To locate the share of Ga replaced by Al giving a mean nearest-neighbour distance of 1.7950 Å (within 0.0020 Å) for Ga2O3 (C2/m), a series of PBEsol calculations was run in the unnamed plane-wave code. The grid of settings comprised 0, 25, 50, 75 and 100 % only.

The first run, at 100 %, gave 1.7913 Å. Since the result from the extreme setting used first was too low, all remaining candidates lay on one side of it. The run with 50 % followed and yielded 1.8074 Å. The runs at 50 % and 100 % lay on either side of the target. The next calculation, at 75 %, gave 1.8004 Å. Although the target of 1.7950 Å fell between the results of the adjacent settings 75 % and 100 %, neither was within the tolerance. The nearest result was 1.7913 Å, obtained with 100 %. Interpolating linearly gave an estimate of about 90 % for the target.